**Finding a suitable in-plane Young's modulus among sheets that contain bismuth**

Which of 12 sheets that contain bismuth has an in-plane Young's modulus of 64.66 N/m, within 2.00 N/m? The in-plane Young's modulus was calculated for one candidate at a time with SevenNet-0 in SevenNet 0.13.0.

The table below gives, for each candidate, the mean nearest-neighbour distance obtained in earlier calculations.

| candidate | mean nearest-neighbour distance (Å) |
|---|---|
| BiClO | 2.590 |
| SnBi2Te4 | 3.120 |
| InBiS3 | 2.669 |
| BiSbTe2Se | 2.981 |
| BiCl3 | 2.753 |
| BiOF | 2.442 |
| BiSbTe2S | 2.949 |
| ScBiTe2S | 2.856 |
| BiBrO | 2.641 |
| Bi2S3 | 2.800 |
| InBiSe3 | 2.790 |
| InBiTe3 | 3.023 |

Within sheets that contain bismuth, the mean nearest-neighbour distance and the in-plane Young's modulus have mostly moved in opposite directions in earlier results, those with a larger mean nearest-neighbour distance having a lower in-plane Young's modulus. The next candidate is chosen accordingly.

The value obtained for BiSbTe2Se, the starting candidate, is 30.55 N/m.

The next candidate is InBiS3, selected for its smaller mean nearest-neighbour distance of 2.669 Å, since the previous value was too low. Its result is 46.83 N/m.

The value lies below the target. BiClO, whose mean nearest-neighbour distance is smaller at 2.590 Å, is therefore calculated next and gives 74.06 N/m.

Linear estimate from the last two results: a mean nearest-neighbour distance of about 2.617 Å. The closest remaining candidate is BiBrO, at 2.641 Å. It gives 71.93 N/m.

The search ends here without a match. Going by the results so far and the rule that guided the search, the wanted crystal should have a mean nearest-neighbour distance between 2.641 Å and 2.669 Å, but none of the untried candidates falls in that range. The closest result was that of BiBrO, at 71.93 N/m.